The pressure at which RbVCrO6 (Imma) has a lattice parameter b of 6.78 Å (tolerance 0.01 Å) is determined from a series of LDA calculations with the unnamed plane-wave code. Calculations are available only at 0, 2, 4 and 6 GPa.

The search begins at 0 GPa with a result of 6.88 Å. It is known that pressure usually shortens the lattice parameters. As the value so far is too high, the search continued with 4 GPa. The result was 6.81 Å.

By a linear estimate from the two latest runs, the target lies at about 5.7 GPa. The run is made at 6 GPa, the nearest possible setting, and gives 6.78 Å. This satisfies the tolerance for the target value 6.78 Å, and the search ends after three runs.